You wanted to know which of the 11 crystals of two elements has a band gap of 1.23 eV, within 0.30 eV. Since the band gap has to be calculated for one candidate at a time, I ran them one after another with mBJ in VASP. For the structures, I took the ones previously relaxed with HSE06+D3.

Below is a table of the candidates with their mean atomic mass, known in advance.

```
candidate	structure	mean atomic mass (u)
SnF4	C2/c	39
Al2Te5	C2/m	99
HgI	I4/mmm	164
SiS2	CdI2 type	31
PbF4	C2/c	57
P2S3	P2_1/c	32
Ga2Te5	C2/m	111
CS2	Cmce	25
CS2	rutile	25
CO2	Cmce	15
CF4	C2/c	18
```

Since earlier results for crystals of two elements show that a higher mean atomic mass mostly comes with a smaller band gap, I let this guide the choice.

The first candidate was Ga2Te5, with a band gap of 0.76 eV.

This was too low, which called for a lower mean atomic mass. I chose Al2Te5 at 99 u, and the result was 1.29 eV.

That matches 1.23 eV, so this crystal is the one the search was after.